# Choice of a crystal with a prescribed minimum direct gap from crystals of three elements

Among 11 crystals of three elements, one with a minimum direct gap of 4.21 eV, within 0.20 eV, was sought by calculating candidates in sequence with the unnamed code and HSEsol. The structures used here had previously been relaxed with PBE. The mean atomic mass of each candidate is already known and is listed below.

```
candidate         mean atomic mass (u)
SnPb4S5 (I4/mmm)                110.78
Ru2SiGe (P2_1)                   75.71
LuVO4 (I4_1/amd)                 48.32
TiSn3S8 (R-3m)                   55.04
NaHO (Cmcm)                      13.33
TiZnO3 (Pna2_1)                  32.25
NaBiO2 (P2_1/m)                  65.99
ZrGeO4 (P4/mmm)                  37.98
ScGaN2 (R-3m)                    35.67
Hf3TiO8 (P4/mmm)                 59.28
Mg2SnSe3 (P-3m1)                 67.37
```

In earlier results for crystals of three elements, those with a higher mean atomic mass mostly had a smaller minimum direct gap. I relied on this when choosing the next candidate.

A first calculation for TiSn3S8 gave 1.33 eV.

This is too low, so I turned to a crystal with a lower mean atomic mass: NaHO, whose mean atomic mass is 13.33 u. It gave 4.41 eV.

This crystal is the one that was sought, and the search ended after two runs.